At which biaxial strain in the (001) plane does the volume per atom of SnSb (rock salt) reach 30.861 Å³, within 0.060 Å³? We answer this with SevenNet-l3i5 calculations in SevenNet 0.13.0. The accessible settings are restricted to 0, +0.8, +1.6 and +2.4 %.

Starting at +1.6 % gives 30.478 Å³.

With the value too low, the next step follows from physics: stretching a crystal usually gives it more volume. Hence +2.4 %, giving 30.900 Å³.

This satisfies the tolerance, and the search is complete after two runs.